Using PBEsol in the unnamed code, we calculated the surface energy for one candidate at a time in order to find which of 10 films that contain indium reaches 0.42 J/m² within 0.02 J/m². Values of mean nearest-neighbour distance for each candidate, taken from earlier calculations, are listed below.

| candidate | crystal structure | film | mean nearest-neighbour distance (Å) |
|---|---|---|---|
| AlGaInSb3(100) | Imm2 | 6.7 Å | 2.693 |
| Sc6In2O(111) | Fm-3m | 10.3 Å | 2.401 |
| GaInSb2(010) | Cm | 14.1 Å | 2.857 |
| AlInSbAs(11-20) | P3m1 | 10.8 Å | 2.541 |
| Al2In2PN3(010) | Cm | 7.0 Å | 1.962 |
| Li4InAg2Bi(11-20) | R3m | 9.3 Å | 2.740 |
| Ga3In2As5(100) | I-4m2 | 8.2 Å | 2.482 |
| La2InNi2(100) | P4/mbm | 3.8 Å | 2.500 |
| AlIn2P3(11-20) | P3m1 | 4.1 Å | 2.394 |
| In5Sb2P3(100) | I-4m2 | 8.7 Å | 2.592 |

Among films that contain indium, earlier results show that a larger mean nearest-neighbour distance generally goes with a lower surface energy. This trend guided the choice of candidates.

Ga3In2As5(100) was calculated first, with a surface energy of 0.61 J/m².

Since the value was too high, In5Sb2P3(100) was calculated next, its mean nearest-neighbour distance of 2.592 Å being larger. The result was 0.52 J/m².

Joining the last two results by a straight line gives a mean nearest-neighbour distance of approximately 2.714 Å for the target. The candidate nearest to this, AlGaInSb3(100) (2.693 Å), returned 0.55 J/m².

Contrary to the rule of thumb, the value for AlGaInSb3(100) lies further from the target, so the mean nearest-neighbour distance is not all that matters. The search was continued. To lower the value, a candidate with a larger mean nearest-neighbour distance was selected. Li4InAg2Bi(11-20), with 2.740 Å, gave 0.70 J/m².

Li4InAg2Bi(11-20) did not follow the expected trend and moved the result away from the target. Since the mean nearest-neighbour distance evidently does not account for everything, further candidates were calculated. With the result above the target, the search moved to GaInSb2(010), whose mean nearest-neighbour distance is larger at 2.857 Å, and obtained 0.43 J/m².

This crystal thus satisfies the target of 0.42 J/m² and concludes the search.